Our question is which of 10 crystals of space group I-4m2 has a Grüneisen parameter equal to 0.82, within a tolerance of 0.05. We answer it by calculating one candidate at a time, with PBEsol in VASP.

The table below lists the shear modulus of each candidate, as known from earlier calculations.

```
candidate  shear modulus (GPa)
NbNiRuSi2                 86.7
Ga3AsP2                   49.6
TiNiRuSi2                 75.4
Ga3AsN2                   56.4
AlIn4P5                   34.6
AlB2As3                   75.1
In3As2N                   27.8
Al2InN3                   87.9
AlIn4Sb5                  21.5
AlIn4As5                  28.2
```

Earlier results for crystals of space group I-4m2 show that those with a higher shear modulus mostly have a larger Grüneisen parameter. We use this trend to guide our choice.

Our starting candidate is TiNiRuSi2, whose Grüneisen parameter is found to be 1.80. Because this is too high, the next run is for In3As2N, a crystal with a lower shear modulus (27.8 GPa). It yields 0.69. Assuming a straight line through the two most recent points, the target should correspond to a shear modulus of about 33.4 GPa. We therefore calculate AlIn4P5, whose shear modulus of 34.6 GPa is closest, and obtain 0.48. The result for AlIn4P5 has moved away from the target, contrary to the rule of thumb. This shows that the shear modulus is not the only factor that matters. Since the value is too low, the next candidate should have a higher shear modulus. We take Ga3AsP2 (49.6 GPa) and find 0.73. The last two results define a straight line, which reaches the target at a shear modulus of approximately 55.0 GPa. The remaining candidate nearest to this is Ga3AsN2, with 56.4 GPa, and it gives 0.83. This completes the search: Ga3AsN2 reaches 0.83, which meets the target. It took five runs in all.